We searched 13 crystals that contain scandium for one with an effective hole mass of 0.580 mₑ, within 0.050 mₑ. Each candidate was calculated in turn with PBEsol in CP2K. The structures used here had been relaxed with r2SCAN.

The table below lists the band gap of each candidate from earlier calculations.

<table>
<tr><th>candidate</th><th>band gap (eV)</th></tr>
<tr><td>Sc4InN5 (R-3m)</td><td>0.40</td></tr>
<tr><td>LaScO3 (C2/m)</td><td>2.90</td></tr>
<tr><td>Sr2ScTaO6 (P4/mmm)</td><td>1.36</td></tr>
<tr><td>KScZr2O6 (Amm2)</td><td>3.35</td></tr>
<tr><td>YScAl2O6 (P-3m1)</td><td>3.86</td></tr>
<tr><td>LuScB2S6 (R-3)</td><td>1.53</td></tr>
<tr><td>MgSc2O4 (I4/mmm)</td><td>2.43</td></tr>
<tr><td>LuYSc2O6 (Imm2)</td><td>3.31</td></tr>
<tr><td>Sc2AlBiO6 (R3)</td><td>2.66</td></tr>
<tr><td>Sc2AlGaO6 (R3)</td><td>4.29</td></tr>
<tr><td>ScNbO4 (P-4m2)</td><td>1.78</td></tr>
<tr><td>KScTi2O6 (Amm2)</td><td>2.34</td></tr>
<tr><td>YScB2S6 (R-3)</td><td>1.58</td></tr>
</table>

The choice of candidates followed a trend from earlier results for crystals that contain scandium. In these, the band gap and the effective hole mass mostly rise together. The first candidate is LaScO3. Its effective hole mass is 1.596 mₑ. The result exceeds the target. ScNbO4, with its smaller band gap of 1.78 eV, gives 1.274 mₑ. The value is too high. The next candidate, LuScB2S6, has a smaller band gap of 1.53 eV and gives 0.573 mₑ. This is the crystal that was sought.